# Step by step: setting the volume per atom of ZrTiSiGe (Pmmm) with the strain along [001] under uniaxial stress

Here we search for the strain along [001] under uniaxial stress that gives ZrTiSiGe (Pmmm) a volume per atom of 17.21 Å³, to within 0.01 Å³. The calculations are done with r2SCAN, using VASP 6.6.1. Only the following settings are open to us for calculations: 0, +1, +2 and +3 %. Any answer must come from one of these.

As a starting point we choose +2 %, and the calculation gives 17.31 Å³. At this point the result is too high. Here a basic fact helps us: stretching a crystal usually gives it more volume. Following it, we choose 0 % for the next run and obtain 17.12 Å³. The last two runs define a straight line, and that line reaches the target near +0.9 %. The closest setting on offer is +1 %. It gives 17.21 Å³. That result lies within the tolerance, and we can stop here. The search took three runs.